Finding the strain along [001] under uniaxial stress that gives Al4As3P (P-43m) a chosen uniaxial stress

The aim is to set the strain along [001] under uniaxial stress so that Al4As3P (P-43m) reaches a uniaxial stress of -1.3 GPa, to within 0.2 GPa. Calculations with PBEsol in VASP are used for this. Only a fixed set of settings is allowed: -2, -1, +1 and +2 %.

A first calculation at -1 % gives -0.7 GPa. So far the value is too high. Since more stretching needs more tensile stress, the search moves to -2 %. The result is -1.4 GPa.

This meets the target of -1.3 GPa. We stop here. For a more precise answer, interpolate between the runs. Exactly -1.3 GPa corresponds to about -1.86 %.